We run UPET with PET-MAD-S 1.6 at several values of the share of Si replaced by Ge until the Young's modulus of Si (diamond) lies within 2.0 GPa of 89.6 GPa. Runs are possible only at 0, 25, 50, 75 and 100 %, and the search therefore stays within this set.

The first run, at 75 %, gives 104.8 GPa.

This is too high, and one run does not show which way to go, so we make a second run at 25 %. It gives 128.7 GPa.

Since the last step worsens the result, we cross to 100 % and find 89.0 GPa.

This is close enough to the target of 89.6 GPa, and the protocol ends after three runs.

Exactly 89.6 GPa would follow at about 99.1 %, by interpolation between the runs.